The formation energy across crystals that contain magnesium and the search for a match

Our target is a formation energy of -0.551 eV/atom, within 0.090 eV/atom, among 12 crystals that contain magnesium. Candidates are calculated one at a time with LDA in VASP. Earlier calculations give the mean nearest-neighbour distance for every candidate, as summarised in the following table.

| candidate | mean nearest-neighbour distance (Å) |
|---|---|
| Mg5Pb (R32) | 3.148 |
| Mg2CdO3 (P-3m1) | 2.133 |
| MgMn2O4 (spinel) | 1.920 |
| MgWSe4 (P2/c) | 2.443 |
| Mg2Si (antifluorite) | 2.714 |
| MgGa4CdO8 (F-43m) | 1.990 |
| MgIn3 (Cu3Au type) | 3.189 |
| Mg4As2Se (P4/mmm) | 2.657 |
| Mg3BeHg3Se7 (R3m) | 2.498 |
| Mg2Ni (I4/mcm) | 2.594 |
| Mg2Zn3Te4Se (Imm2) | 2.602 |
| MgPbS2 (R3m) | 2.513 |

We are guided by earlier results for crystals that contain magnesium, in which a larger mean nearest-neighbour distance mostly came with a higher formation energy.

First in line is Mg2Si. Its formation energy is -0.178 eV/atom.

The result exceeds the target, which points to a smaller mean nearest-neighbour distance. We therefore take MgPbS2 (2.513 Å) and obtain -0.881 eV/atom.

Following a straight line through the previous two results, the target lies at a mean nearest-neighbour distance of about 2.607 Å. We therefore take Mg2Zn3Te4Se, whose mean nearest-neighbour distance of 2.602 Å is closest among the rest, and obtain -0.614 eV/atom.

This is within the tolerance of the target value, so this crystal is the one we were looking for, found after three runs.